The question is which of 13 crystals that contain aluminium has a formation energy of −2.968 eV/atom, to within 0.060 eV/atom. Candidates are calculated one after the other with r2SCAN in the unnamed code.

The volume per atom of every candidate is known from earlier calculations. The following table collects these values.

| candidate | structure | volume per atom (Å³) |
|---|---|---|
| AlCo2Mo | P4/mmm | 11.938 |
| Sc2AlN3 | R3 | 12.400 |
| AlGa3InAs5 | R3m | 23.897 |
| VAl2Ge | P4/mmm | 14.800 |
| Al3Ru2 | I4/mmm | 13.519 |
| Sc4AlInN6 | Pm | 11.106 |
| AlIn2SbAs2 | Cm | 28.485 |
| ScAl2GaO6 | P2_1/c | 9.797 |
| AlGaIn2Sb4 | R3m | 32.125 |
| Al3CoRu2 | Cmmm | 12.692 |
| MgAl2As2 | R-3m | 21.407 |
| Al3NiIrRu | P3m1 | 12.832 |
| TiNbAlC | P-3m1 | 14.221 |

For crystals that contain aluminium, those with a larger volume per atom have mostly shown a higher formation energy in earlier results. The choice of the next candidate follows this pattern.

The search starts with AlIn2SbAs2, which gives −0.374 eV/atom.

The target lies below this value. The next crystal should have a smaller volume per atom, and ScAl2GaO6, at 9.797 Å³, is chosen. Its result is −2.937 eV/atom.

ScAl2GaO6 meets the target with −2.937 eV/atom. The search needed two runs.